Using the unnamed code with PBEsol+SOC, we calculate the mean nearest-neighbour distance of 13 crystals of three elements, one at a time, until one reaches 2.259 Å within 0.020 Å. The mean atomic mass is already known for each candidate and is listed below.

```
candidate         structure  mean atomic mass (u)
MgTiSe3                 R-3                    62
LaClO                P4/nmm                    63
BaZrO3     cubic perovskite                    55
AgGaS2                I-42d                    60
LaOF                 P4/nmm                    58
BaPdAs                P-6m2                   106
HfSiO4             I4_1/amd                    45
Ni2SbAs               P-6m2                    79
Hf3CN2                P-3m1                    96
Ti3CN2                P-3m1                    31
MgSiSe3                 R-3                    58
MgNi2Te3             P6_322                    87
GaAuTe2               I-42d                   130
```

Among crystals of three elements, a higher mean atomic mass has mostly gone with a larger mean nearest-neighbour distance in earlier results. We use this to pick candidates.

MgTiSe3 comes first, and its mean nearest-neighbour distance is 2.557 Å. The value is above the target. The next candidate should have a lower mean atomic mass. Ti3CN2 has 31 u, and it gives 2.108 Å. A straight line through the last two results puts the target at a mean atomic mass of about 41 u. The closest remaining candidate is HfSiO4 (45 u), which gives 1.710 Å. The result for HfSiO4 breaks the rule of thumb, a reminder that the mean atomic mass is not the only factor. The search continues. Since the value falls short, we try AgGaS2, whose mean atomic mass is higher at 60 u. It gives 2.342 Å. The result is above the target. Next is LaOF, with a lower mean atomic mass of 58 u, giving 2.363 Å. The result for LaOF moved away from the target, against the rule of thumb, so the mean atomic mass is not all that counts. We continue the search. To bring the value down, the search moves to a lower mean atomic mass and takes BaZrO3 (55 u), which gives 2.264 Å. The search ends here, since this crystal is the one that matches 2.259 Å.